# Search among crystals of space group P3m1 that contain phosphorus for a target band gap

Which of 9 crystals of space group P3m1 that contain phosphorus has a band gap of 0.878 eV, within 0.060 eV? The band gap is calculated for one candidate at a time with SCAN+rVV10 in VASP.

For all candidates, the mean atomic mass is known beforehand:

| candidate | mean atomic mass (u) |
|---|---|
| AlGaBP3 | 33.4 |
| AlSiP | 28.7 |
| AlGaInP3 | 50.7 |
| GaInSbP | 84.3 |
| AlGeP | 43.5 |
| AlGaTlP3 | 65.7 |
| AlPbP | 88.4 |
| AlIn3P4 | 61.9 |
| Al2GaInP4 | 45.3 |

Among crystals of space group P3m1 that contain phosphorus, a higher mean atomic mass mostly goes with a smaller band gap, according to earlier results. The search uses this. First calculated: AlSiP, at 1.278 eV. The value is above the target, so AlGeP comes next. Its mean atomic mass, 43.5 u, is higher, and its result is 0.912 eV. The target value 0.878 eV is met by this crystal, and the search stops.